Finding the pressure that gives Sc2GaInO6 (P-6m2) a chosen minimum direct gap

The task: find the pressure at which the minimum direct gap of Sc2GaInO6 (P-6m2) comes to 2.678 eV, within 0.010 eV. The runs use PBEsol in Quantum ESPRESSO. Only a limited set of settings is available. It consists of 0, 1.5, 3 and 6 GPa.

The search begins at 3 GPa, with a result of 2.740 eV.

The result is too high. One run says nothing about direction. So 0 GPa is tried. The result is 2.629 eV.

Draw a straight line through the last two results. It hits the target at about 1.3 GPa. We run the nearest setting, 1.5 GPa, and get 2.685 eV.

It meets the tolerance. In total the search took three runs.